Among 9 crystals of space group P4/mmm, the aim is one with a maximum zone-centre phonon frequency without LO shift of 750.3 cm⁻¹, give or take 20.0 cm⁻¹. The maximum zone-centre phonon frequency without LO shift is calculated with MACE-MPA-0 in MACE for one candidate after another. The table below lists the mean atomic mass of each candidate, known beforehand.

```
candidate  mean atomic mass (u)
ZrHfSn2O6                  60.3
HfTaC2                     95.9
Mg2SeS                     39.9
MgTiAl2O6                  22.2
TiAl2BiO6                  40.7
Pr2MgSnO6                  52.1
TiIr2W                    154.0
Sc8Te3SO8                  45.1
Ca2RuSnO6                  39.6
```

Earlier results for crystals of space group P4/mmm show that those with a higher mean atomic mass mostly have a lower maximum zone-centre phonon frequency without LO shift, which helps guide the choice.

1. To begin, HfTaC2 is calculated. Its maximum zone-centre phonon frequency without LO shift is 637.6 cm⁻¹.
2. To bring the value up, a crystal with a lower mean atomic mass is chosen: ZrHfSn2O6, at 60.3 u. It gives 745.1 cm⁻¹.

The search stops at ZrHfSn2O6, whose value of 745.1 cm⁻¹ meets the target.